## Searching among crystals of space group P-4m2 for a prescribed band gap

Calculations with revPBE in GPAW 26.7.0 are performed on one candidate at a time to find which of 10 crystals of space group P-4m2 has a band gap of 0.86 eV, within 0.10 eV. The geometries used here had been obtained beforehand by relaxation with r2SCAN. The table below lists the known mean atomic mass of each candidate.

| candidate | mean atomic mass (u) |
|---|---|
| Hf3TiO8 | 59 |
| GeSn2C | 81 |
| Pt2NCl | 110 |
| CdPbSe2 | 119 |
| ZnCdSe2 | 84 |
| ZrHf3O8 | 63 |
| Pt2BrN | 121 |
| Hf3NbO8 | 63 |
| Pt2IN | 133 |
| CdSnSe2 | 97 |

For crystals of space group P-4m2, it is known from earlier results that the band gap is mostly smaller where the mean atomic mass is higher. This relation served as a guide in the search. The first crystal examined is Pt2NCl, and its band gap is 0.00 eV. The value is too low, and CdSnSe2, having a lower mean atomic mass of 97 u, is therefore examined. It gives 0.41 eV. A straight-line estimate through the latest two results gives a mean atomic mass of about 83 u. Of the candidates not yet calculated, ZnCdSe2 lies nearest, at 84 u, and yields 0.92 eV. This crystal is therefore the one that was sought, and the search was concluded after three runs.